**Selecting from crystals that contain nitrogen by density**

This section identifies which of 11 crystals that contain nitrogen has a density of 8.37 g/cm³, within 0.10 g/cm³. We calculated candidates one by one with MACE-MPA-0 in MACE.

Below, the candidates are listed with their known mean atomic mass.

```
candidate   structure  mean atomic mass (u)
ScV4N5         P4/mmm                  31.9
TiNbN2         P4/mmm                  42.2
Ti2WMoC2N2         Pm                  53.4
YSc3InN5         I4mm                  40.9
Ta3CN2           Imm2                  97.1
VMo3N4          P-3m1                  49.4
Y3Ga2N5          R-3m                  47.6
GaInAsN            Pm                  68.4
Nb2VCN2          Immm                  46.1
AlGa5N6          P3m1                  38.3
Y2AlGa2N5        I4mm                  41.4
```

Earlier results for crystals that contain nitrogen show that those with a higher mean atomic mass mostly have a higher density. We used this to guide the choice.

The first calculation, for Ta3CN2, gives 13.96 g/cm³. The result exceeds the target. Ti2WMoC2N2, with its lower mean atomic mass of 53.4 u, gives 8.75 g/cm³. A straight line through the last two results puts the target at a mean atomic mass of about 50.2 u. Of the remaining candidates, VMo3N4 comes nearest (49.4 u). It gives 8.43 g/cm³. The result is within the tolerance, so the search ends with this crystal after three runs.